Calculations with rev-vdW-DF2 in VASP are used to find the biaxial strain in the (010) plane at which SnSe (Cmcm) has an in-plane stress of 0.94 GPa, within 0.20 GPa. Calculations can be carried out at -1.5, -0.75, +0.75 and +1.5 % and at no other settings.

The initial calculation is performed at -0.75 % and yields -0.94 GPa.

Because more stretching needs more tensile stress, and the value so far is too low, the search was moved to +0.75 %. A value of 0.89 GPa was found. The target of 0.94 GPa is thereby met within the tolerance. No further runs are needed.